Finding the biaxial strain in the (001) plane that gives VCr4CuS8 (F-43m) the wanted density

The task is to find out at which biaxial strain in the (001) plane the density of VCr4CuS8 (F-43m) equals 3.78 g/cm³, within 0.01 g/cm³, using calculations with PBE in VASP 6.6.1. For this question, the runs are limited to -3, -1.5, 0, +1.5 and +3 %. Other settings cannot be computed here.

We start at 0 % and get 3.89 g/cm³. So far the value is too high. Here some physics helps: stretching a crystal usually lowers its density. Following that, we try +1.5 % and get 3.83 g/cm³. With a straight line through the two latest results, we expect the target near +2.8 %. The nearest setting we have is +3 %, and there we get 3.78 g/cm³. This result is within the tolerance, and we are done after three runs.